This search asks which of 10 crystals of space group Pmn2_1 has a band gap of 1.553 eV, within 0.100 eV. We calculate the band gap with PBEsol in ABINIT, one candidate at a time. Earlier calculations supply these values of the volume per atom for the candidates:

| candidate | volume per atom (Å³) |
|---|---|
| GaHO2 | 7.8 |
| GaAlN2 | 10.9 |
| ScAlN2 | 11.5 |
| InAlN2 | 12.7 |
| GaInAsP | 24.0 |
| GaBPN | 11.6 |
| LiCuCl2 | 19.3 |
| RbNaLi2O2 | 15.7 |
| GaInSbAs | 28.2 |
| AlBN2 | 8.0 |

Earlier results for crystals of space group Pmn2_1 show that those with a larger volume per atom mostly have a smaller band gap. This guides the choice among the candidates.

We start with GaAlN2, whose band gap comes out as 2.897 eV.

That is too high, so the next candidate has a larger volume per atom: LiCuCl2, at 19.3 Å³. It gives 1.594 eV.

This is the crystal the search looks for, so the search stops.